## Locating a desired formation energy among crystals that contain hafnium

To find a crystal with a formation energy of -3.5062 eV/atom (tolerance 0.1000 eV/atom) among 11 crystals that contain hafnium, we calculated candidates individually with PBEsol in VASP. Values of the volume per atom from earlier calculations are available for all candidates and are collected in the table below.

<table>
<tr><th>candidate</th><th>structure</th><th>volume per atom (Å³)</th></tr>
<tr><td>HfTi3O8</td><td>C2/m</td><td>10.835</td></tr>
<tr><td>HfSnO4</td><td>Cmmm</td><td>12.307</td></tr>
<tr><td>Ba4Zr3HfO12</td><td>Im-3m</td><td>14.624</td></tr>
<tr><td>HfNb3Se8</td><td>Cmmm</td><td>23.383</td></tr>
<tr><td>HfGeSn2O8</td><td>Immm</td><td>11.592</td></tr>
<tr><td>HfTi2WO8</td><td>Pm</td><td>11.105</td></tr>
<tr><td>Ca3HfAs2C</td><td>P-6m2</td><td>23.430</td></tr>
<tr><td>HfZn4SnO8</td><td>P2/m</td><td>11.609</td></tr>
<tr><td>Sr2HfNbO6</td><td>P2_1/c</td><td>13.162</td></tr>
<tr><td>HfSnO2</td><td>P321</td><td>15.812</td></tr>
<tr><td>CeHfO4</td><td>P4/mmm</td><td>11.790</td></tr>
</table>

In earlier results for crystals that contain hafnium, those with a larger volume per atom were mostly found to have a higher formation energy, and the candidates were selected accordingly.

For Sr2HfNbO6, the first candidate, the calculated formation energy is -3.2077 eV/atom.

Next, CeHfO4 was chosen for its smaller volume per atom of 11.790 Å³, since the previous value was too high. It yields -3.5280 eV/atom.

Accordingly, this is the crystal being sought, found after two runs.